Target uniaxial stress for Sc5Al2N7 (R-3m): search over strain along [0001] under uniaxial stress

For Sc5Al2N7 (R-3m), we look for the strain along [0001] under uniaxial stress at which the uniaxial stress equals -3.717 GPa to within 0.900 GPa. Each run uses PBE in VASP 6.6.1. The setting can take the values -2, -1, +1 and +2 %, and runs at intermediate settings are not possible.

At -2 %, the first result is -8.546 GPa. The value so far is too low. Since more stretching needs more tensile stress, the next run moves to -1 %. It gives -4.281 GPa. With this, the target is met and the search is complete.